Our aim is to tune the strain along [111] under uniaxial stress until the Fermi velocity of CoSi2 (fluorite) equals 7.629 ×10⁵ m/s within 0.010 ×10⁵ m/s, with every step computed using r2SCAN in VASP. For this question we are restricted to runs at 0, +1, +2 and +3 %.

At 0 %, the initial run gives a value of 7.870 ×10⁵ m/s.

An extreme setting was used for the first run, and the value it produced is too high. This leaves settings on one side only, and the natural next step is +1 %. That run gives 7.786 ×10⁵ m/s.

The linear estimate based on the two most recent runs is about +2.9 %. Since +3 % is the nearest setting available, we calculate there and find 7.625 ×10⁵ m/s.

Since this is within the tolerance, no further runs are needed, and the search ends after three runs.

For reference, every run discussed so far is collected in the following table, in the order in which it was carried out.

| strain (%) | mean Fermi velocity (×10⁵ m/s) |
|---|---|
| 0 | 7.870 |
| 1 | 7.786 |
| 3 | 7.625 |